Which of 10 crystals that contain titanium has a maximum zone-centre phonon frequency without LO shift of 711 cm⁻¹, within 20 cm⁻¹? We calculate the maximum zone-centre phonon frequency without LO shift for one candidate at a time, with PBE+D3(BJ) in VASP.

The volume per atom of every candidate is known from earlier calculations. Here they are.

| candidate | volume per atom (Å³) |
|---|---|
| TiBrN (Pmmn) | 18.098 |
| Ti2BrN2Cl (Pmm2) | 17.287 |
| HfTiS4 (P2/m) | 19.789 |
| Ti2CO2 (I-4m2) | 12.551 |
| CaTiCl2O2 (Pmm2) | 18.343 |
| TiPbBr6 (R3) | 31.764 |
| TiSnN2Cl2 (Pmm2) | 18.041 |
| TiAsCl (P3m1) | 20.398 |
| TiTeS (P6_3mc) | 22.257 |
| TiPI (P3m1) | 22.860 |

We choose the next candidate with a rule from earlier results. For crystals that contain titanium, the maximum zone-centre phonon frequency without LO shift is mostly lower when the volume per atom is larger.

First we calculate TiPbBr6. Its maximum zone-centre phonon frequency without LO shift is 233 cm⁻¹.

This is too low. So we pick a crystal with a smaller volume per atom: HfTiS4, with 19.789 Å³. It gives 347 cm⁻¹.

This lies below the target. So we move to a smaller volume per atom. Ti2CO2 has 12.551 Å³ and gives 723 cm⁻¹.

It is within the tolerance, so the search ends with this crystal.